# Searching crystals that contain silver for a target formation energy

This entry identifies which of 15 crystals that contain silver has a formation energy of -1.826 eV/atom, within 0.050 eV/atom. It calculates the formation energy for one candidate at a time with SevenNet-0 in SevenNet 0.13.0. The candidates and their known mean atomic masses are as follows.

| candidate | structure | mean atomic mass (u) |
|---|---|---|
| Ag4Te6CO | P-62m | 102.1 |
| NaAg4Sb2 | R-3m | 99.7 |
| MgAg | R-3m | 66.1 |
| InAg7AuSn | Pm | 118.6 |
| Ag3SbO4 | P-43n | 63.7 |
| Ag6AsNO8 | P23 | 54.0 |
| In2Ag3Au3Sn | P3m1 | 140.3 |
| AlAgSe2 | R3m | 73.2 |
| Al2CuAg | P-6m2 | 56.3 |
| Al4NiAg3 | R-3m | 61.3 |
| CuAgCl2 | P3m1 | 60.6 |
| ZnGaAgSe3 | Cm | 80.0 |
| CuAg6Pd5Sn4 | Fmm2 | 107.4 |
| KAgF3 | cubic perovskite | 40.8 |
| Nb2Ag2N3F3 | C2 | 50.1 |

Earlier results for crystals that contain silver show that those with a higher mean atomic mass mostly have a higher formation energy. This guides the choice of candidates. The search starts with Nb2Ag2N3F3, whose formation energy comes out at -1.127 eV/atom. That is too high, so the next candidate has a lower mean atomic mass: KAgF3, with a mean atomic mass of 40.8 u. It gives -1.832 eV/atom. This crystal is the one the search looks for, so the search stops here.